**Choosing the biaxial strain in the (001) plane at which NaLaTi2O6 (I-42m) attains a required volume per atom**

We want the biaxial strain in the (001) plane at which NaLaTi2O6 (I-42m) has a volume per atom of 12.15 Å³, within 0.04 Å³. To find it, runs are made with SevenNet-0 in SevenNet. Runs are possible at -2.4, -1.2, 0, +1.2 and +2.4 % and at no other settings.

At 0 %, the starting point, the result is 11.78 Å³. The value so far is too low. Since stretching a crystal usually gives it more volume, the next setting to try is +2.4 %, which gives 12.16 Å³.

This is within the tolerance of the target, and the search is complete. Between the runs, the value should equal 12.15 Å³ exactly at about +2.34 %, by interpolation.